Volume per atom of V2MnCrO8 (C2/m) as a function of biaxial strain in the (001) plane

The aim of this series of runs is to find the biaxial strain in the (001) plane at which the volume per atom of V2MnCrO8 (C2/m) reaches 10.93 Å³, within 0.01 Å³. Each run is an LDA calculation in VASP 6.6.1. Runs can be carried out at -1, -0.5, 0, +0.5 and +1 % and at no other settings.

A first calculation at 0 % returns 11.06 Å³. The result up to here was too high. Given that stretching a crystal usually gives it more volume, the appropriate next setting was -0.5 %, and it gave 10.99 Å³. A straight line through the last two runs reaches the target at about -0.93 %. The nearest available setting is -1 %, and the run there gives 10.93 Å³. With this the search was complete, since the result is within the tolerance.